### Picking out one of the crystals that contain arsenic by its Young's modulus

Which of 15 crystals that contain arsenic has a Young's modulus of 85 GPa, within 3 GPa? We calculate the Young's modulus with MACE-MPA-0 in MACE 0.3.16, one candidate at a time. Previous calculations supply the formation energy for all candidates, which the table shows.

| candidate | structure | formation energy (eV/atom) |
|---|---|---|
| CdGeAs2 | I-42d | -0.1001 |
| GaBAsP | R3m | -0.0805 |
| AlIn2AsP2 | I-4m2 | -0.3432 |
| Nb2BAs | P6_3/mmc | -0.6760 |
| MgHgPb2As4 | I-4 | 0.0266 |
| Al2AsP | R-3m | -0.2829 |
| Al2AsP | F-43m | -0.5500 |
| Cd3AsP | Cmme | 0.0932 |
| Al3In2As3P2 | Imm2 | -0.4057 |
| Sr2LaTaAs4 | C2/m | -0.9659 |
| In6As4PN | Pm | -0.1256 |
| AlSb3As2P2 | Pm | -0.0010 |
| Al4In4SbAs7 | Pm | -0.3097 |
| GaAlAs2 | R3m | -0.4207 |
| GaIn5SbAs5 | P3m1 | -0.2331 |

The choice follows a trend seen in earlier results for crystals that contain arsenic. Those with a higher formation energy mostly have a lower Young's modulus. The first candidate is Al2AsP (F-43m). It gives 101 GPa. Too high. A higher formation energy should help, so we try GaAlAs2 (-0.4207 eV/atom) and get 89 GPa. The last two results, on a straight line, place the target at a formation energy near -0.3776 eV/atom. Al3In2As3P2 lies closest with -0.4057 eV/atom and gives 86 GPa. So this is the crystal we want. The search takes three runs in total.